The question here is the biaxial strain in its plane at which the band gap of Bi2S3 (single layer) comes to 1.603 eV, within 0.010 eV. It is answered by calculations with SCAN in VASP. Relaxation of the crystal structures had been done with r2SCAN before the present calculations. Calculations can be done at -2, -1, 0, +1 and +2 % and at no other setting.

A first calculation at 0 % yields 1.679 eV. The result exceeds the target, and a single run gives no direction. A second run at +2 % yields 1.507 eV. A straight line through the two latest results crosses the target near +0.9 %. The closest available setting is +1 %, and it yields 1.597 eV. This agrees with 1.603 eV to within the tolerance, and the search is complete.